Searching crystals that contain platinum for a given volume per atom

Find which of 11 crystals that contain platinum has a volume per atom within 0.300 Å³ of 25.969 Å³. Each candidate is calculated in turn, using PBE in VASP. For every candidate the mean atomic mass is known in advance:

```json
[
  {"candidate": "Co2Cu4PtRu", "structure": "P4mm", "mean atomic mass (u)": 83.5},
  {"candidate": "CuPt3", "structure": "Cu3Au type", "mean atomic mass (u)": 162.2},
  {"candidate": "DyPtBi", "structure": "half-Heusler", "mean atomic mass (u)": 188.9},
  {"candidate": "NiPt2Ru", "structure": "P4/mmm", "mean atomic mass (u)": 137.5},
  {"candidate": "TbMnPt", "structure": "Pmc2_1", "mean atomic mass (u)": 136.3},
  {"candidate": "CoNi3Pt4Si8", "structure": "Pm", "mean atomic mass (u)": 77.5},
  {"candidate": "La2AlPt4Si2Ge", "structure": "P4mm", "mean atomic mass (u)": 121.4},
  {"candidate": "Hg2PdPt", "structure": "C2/m", "mean atomic mass (u)": 175.7},
  {"candidate": "Co2Ni2PdPt3", "structure": "Pmm2", "mean atomic mass (u)": 115.9},
  {"candidate": "AgPt", "structure": "P3m1", "mean atomic mass (u)": 151.5},
  {"candidate": "PtWGe", "structure": "I4mm", "mean atomic mass (u)": 150.5}
]
```

Earlier results for crystals that contain platinum show that those with a higher mean atomic mass mostly have a larger volume per atom. This guides the choice.

First, CoNi3Pt4Si8: 13.717 Å³.

Too low, so DyPtBi is tried next, with its higher mean atomic mass of 188.9 u. Result: 25.962 Å³.

This crystal therefore meets the requirement, which ends the search.